## Picking a crystal by its density: a look at crystals with the Heusler structure

Out of 11 crystals with the Heusler structure, which one comes to a density of 9.182 g/cm³, within 0.200 g/cm³? We check the candidates one after another with MACE-MPA-0 in MACE. Here is the known mean atomic mass for each candidate:

| candidate | mean atomic mass (u) |
|---|---|
| GdLuIn2 | 140 |
| ZnCo2As | 65 |
| NbAlFe2 | 58 |
| V2RuMo | 75 |
| InNi2Sn | 88 |
| Ca2LiIn | 50 |
| TiFe2C | 43 |
| MnNi2Ge | 61 |
| MgSc2Al | 35 |
| Ca2AuAs | 88 |
| MnGaNi2 | 61 |

Past results for crystals with the Heusler structure point the way, since a higher mean atomic mass in these crystals has mostly come with a higher density.

The search begins with ZnCo2As, giving 8.814 g/cm³.

The value lies below the target. A crystal with a higher mean atomic mass should help, so V2RuMo (75 u) is next, giving 8.816 g/cm³.

That is too low, so the next pick has a higher mean atomic mass: InNi2Sn, at 88 u. It gives 9.192 g/cm³.

This crystal fits the target of 9.182 g/cm³, and the search ends here.